Which pressure brings Pd (fcc) to the wanted lattice parameter a?

Our target is a lattice parameter a of 3.8416 Å for Pd (fcc), within 0.0020 Å. We vary the pressure and calculate each setting with AM05 in Quantum ESPRESSO. We restrict the search to 0, 2, 4, 6 and 8 GPa, since the setup allows runs at these settings only.

We start at 4 GPa and get 3.8530 Å. The result so far is too high. Since pressure usually shortens the lattice parameters, the search moves to 6 GPa, which gives 3.8419 Å. This falls within the tolerance, which completes the search in two runs.